I went looking among 8 crystals that contain antimony for one with a minimum direct gap of 0.422 eV (tolerance 0.050 eV), running CP2K with PBE on one candidate after another. Here is the mean nearest-neighbour distance for each candidate, taken from earlier calculations:

| candidate | structure | mean nearest-neighbour distance (Å) |
|---|---|---|
| NaSbS2 | R-3m | 2.834 |
| ScGeSbS4 | I-4m2 | 2.630 |
| Bi2Sb2Te5Se | Pm | 3.041 |
| Sr2AlSbO6 | Fm-3m | 2.111 |
| Al3Sb2As | P3m1 | 2.592 |
| TaAl2SbO8 | P2 | 1.920 |
| Al2Ga3Sb4P | Imm2 | 2.619 |
| B3Sb2P | I-4m2 | 2.157 |

Earlier results for crystals that contain antimony show that those with a larger mean nearest-neighbour distance mostly have a smaller minimum direct gap, so I used that to guide my choice.

For Al2Ga3Sb4P, my first calculation, I got 0.180 eV. Too low. Next I took Al3Sb2As, whose mean nearest-neighbour distance is smaller (2.592 Å), and got 0.348 eV. As the last result was too low, the search moved to a smaller mean nearest-neighbour distance and took B3Sb2P (2.157 Å), giving 0.403 eV. The calculation for B3Sb2P gives 0.403 eV, which meets the target. That was after three runs.